### Pressure as a handle on the density of Si6GeSn (P-42m)

In this exercise, the pressure is varied until the density of Si6GeSn (P-42m) lies within 0.004 g/cm³ of 3.404 g/cm³. The density is calculated with PBE in the unnamed plane-wave code. For this exercise, the available settings are limited to 0, 0.5, 1, 1.5 and 2 GPa.

The search begins at 0.5 GPa, which gives 3.339 g/cm³. So far the result is too low, and it is known that pressure raises the density. The search therefore continues with 1.5 GPa and obtains 3.381 g/cm³.

The last two runs, joined by a straight line, point to about 2.05 GPa. At 2 GPa, the nearest setting available, the result is 3.401 g/cm³. Since this is within the tolerance, no further runs are needed. In total the search took three runs.